Aim: among 9 crystals of space group Cm, find one with a maximum zone-centre phonon frequency without LO shift of 621 cm⁻¹, within 10 cm⁻¹. Candidates are calculated one by one with MACE-MPA-0 in MACE.

Below are the candidates and their already known mean atomic mass.

| candidate | mean atomic mass (u) |
|---|---|
| AlGaInN3 | 42.3 |
| Lu2TiNbO7 | 54.8 |
| Mg5MnTe4Se2 | 70.4 |
| AlIn4SbP4 | 73.2 |
| In6PN5 | 65.8 |
| Y2Sc3Al3N8 | 31.6 |
| Co5Ir3Si8 | 68.5 |
| Ga7InAs3P5 | 61.4 |
| Si3Ge2SnC2 | 46.5 |

Among crystals of space group Cm, a higher mean atomic mass has mostly gone with a lower maximum zone-centre phonon frequency without LO shift in earlier results. The search uses this as a guide, within crystals of space group Cm.

The search starts with Ga7InAs3P5, whose maximum zone-centre phonon frequency without LO shift comes out at 357 cm⁻¹.

The result falls short. Choosing a lower mean atomic mass leads to AlGaInN3 (42.3 u), which gives 679 cm⁻¹.

Joining the last two points with a straight line gives a mean atomic mass near 45.7 u. Si3Ge2SnC2, with 46.5 u, is nearest among the rest and gives 626 cm⁻¹.

The crystal matches the target of 621 cm⁻¹, so no further crystals need checking.